The question here is which of 13 films with (11-20) faces has a net spin moment per atom of 1.73 μB, within 0.06 μB. We calculate the net spin moment per atom one candidate at a time, with PBEsol in the unnamed code.

For reference, the candidates and their densities of states near the Fermi level from earlier calculations are:

| candidate | crystal structure | film | DOS within 0.2 eV of the Fermi level (states/eV per atom) |
|---|---|---|---|
| MnPtSb2(11-20) | – | 8 Å, Pt at the surface | 0.63 |
| CoCuAg(11-20) | P3m1 | 6.6 Å | 0.87 |
| FeCo6(11-20) | R-3m | 6.1 Å | 1.15 |
| CoPd(11-20) | WC type | 6.6 Å | 1.32 |
| MnCoSn(11-20) | P6_3/mmc | 8.6 Å | 0.81 |
| TiAlO3(11-20) | R3c | 9.9 Å | 0.40 |
| CoCu2Ru(11-20) | P3m1 | 3.9 Å | 1.09 |
| Co2NiPd(11-20) | R-3m | 5.1 Å | 1.35 |
| Ti2Al3Co3(11-20) | R3m | 6.9 Å | 0.97 |
| BiFeO3(11-20) | R3c | 5.5 Å | 0.54 |
| LiFeO2(11-20) | R-3m | 8.4 Å | 0.50 |
| FeCoNi(11-20) | P3m1 | 6.2 Å | 1.20 |
| Ta2Nb3VC3(11-20) | – | 9 Å, V at the surface | 0.61 |

Among films with (11-20) faces, a higher density of states near the Fermi level has mostly gone with a larger net spin moment per atom in earlier results, and the search uses this to choose candidates.

We start with LiFeO2(11-20), which gives 0.58 μB. We need to go up, so we try FeCoNi(11-20), whose density of states near the Fermi level of 1.20 states/eV per atom is higher. The calculation gives 1.71 μB. This crystal meets the target within the tolerance. The search took two runs in total.